### Finding the right pressure for a target entropy at 298 K in BaF2 (fluorite)

For BaF2 (fluorite), I searched for the pressure that sets its entropy at 298 K to 29.8 J/(K·mol of atoms), within 0.2 J/(K·mol of atoms), using PBEsol in Quantum ESPRESSO. I could only run the calculations at 0, 4, 8 and 12 GPa, so the answer has to come from those settings.

The first calculation, at 0 GPa, comes out at 31.9 J/(K·mol of atoms). At the edge of the available range, the first setting gives a value above the target. The search is thus restricted to one side. Setting 4 GPa is tried next and yields 29.8 J/(K·mol of atoms). Since this is within the tolerance, there was no need for another run.